The question was which of 13 crystals of three elements had a maximum zone-centre phonon frequency without LO shift of 563 cm⁻¹, within 30 cm⁻¹. The maximum zone-centre phonon frequency without LO shift was calculated for one candidate at a time with MACE-MPA-0 in MACE 0.3.16. The table below lists the volume per atom of the candidates, as obtained in earlier calculations.

| candidate | structure | volume per atom (Å³) |
|---|---|---|
| AlFeMo | I4mm | 13.20 |
| PtRuO4 | Cmmm | 11.14 |
| Si3CO8 | P3m1 | 15.33 |
| Ta3Nb5N8 | P3m1 | 10.91 |
| TiIrAs | half-Heusler | 17.68 |
| TaSiAs | P4/nmm | 16.20 |
| MgSnTe2 | P4/mmm | 29.97 |
| In2TeSe | Fmmm | 32.01 |
| MnAuSb | half-Heusler | 22.52 |
| MgTiN2 | I-42d | 12.77 |
| Cs3NbO8 | I-42m | 20.00 |
| Ru2SiSn | P2_1 | 15.46 |
| TaCo2Mo | Cmmm | 13.63 |

Earlier results for crystals of three elements showed that those with a larger volume per atom mostly had a lower maximum zone-centre phonon frequency without LO shift, and this guided the choice of candidates. Starting with In2TeSe, the maximum zone-centre phonon frequency without LO shift was found to be 206 cm⁻¹. As the result lay below the target, MnAuSb was taken next for its smaller volume per atom of 22.52 Å³, and it gave 116 cm⁻¹. The result for MnAuSb moved away from the target, against the rule of thumb, which showed that the volume per atom was not all that mattered. The search was continued. Since the result was too low, the next candidate was chosen with a smaller volume per atom. This was TaCo2Mo (13.63 Å³), which gave 206 cm⁻¹. The result was too low. A candidate with a smaller volume per atom was therefore chosen, Ta3Nb5N8 at 10.91 Å³, and it gave 562 cm⁻¹. This was the crystal that had been sought, and the search ended there.